For La3Pt2 (R-3), the share of Pt replaced by Pd giving a density of states near the Fermi level of 0.951 states/eV per atom within 0.005 states/eV per atom is located with PBEsol calculations in VASP. Computations were restricted to 0, 33.3, 66.7, 83.3 and 100 %.

At 83.3 %, the first run yields 1.027 states/eV per atom. This exceeds the target, and a single point does not show which way to move. A run at 66.7 % gives 1.010 states/eV per atom. A straight line through the last two runs reaches the target at about 9 %. The nearest available setting, 0 %, gives 0.949 states/eV per atom. This is within tolerance of the target, and the search ends.